Tuning the band gap of Si3C5 (P-43m) through the biaxial strain in the (001) plane

The aim is to find the biaxial strain in the (001) plane at which the band gap of Si3C5 (P-43m) reaches 1.017 eV within 0.010 eV. Each run uses WC in GPAW. Only the settings -2.25, -1.5, -0.75 and 0 % are available for calculation.

At 0 %, the first run yields 1.271 eV. A value that is too high at the end of the range leaves only one direction open. This was the case for the first run. The next run used -1.5 %. The calculation gave 1.101 eV. The last two runs, joined by a straight line, point to about -2.24 %. The closest available setting, -2.25 %, gives 1.016 eV. This is within the tolerance. The search is complete.